For NiW (P4/mmm), which biaxial strain in the (001) plane brings the density to 15.37 g/cm³, within 0.02 g/cm³? We calculate it with PET-OMat-S, using UPET 0.3.1. The available runs are at -3.6, -2.4, -1.2 and 0 % only.

We start at 0 % and get 15.06 g/cm³. So far the result is too low. The physics helps here: stretching a crystal usually lowers its density. Following that, we run -2.4 % and obtain 15.26 g/cm³. A linear estimate through the last two runs points to about -3.7 %. We run the nearest setting, -3.6 %, and obtain 15.38 g/cm³. That lands within the tolerance around the target 15.37 g/cm³, and we stop.

The table below lists every run described above, in the order they were made.

| strain (%) | density (g/cm³) |
|---|---|
| 0 | 15.06 |
| -2.4 | 15.26 |
| -3.6 | 15.38 |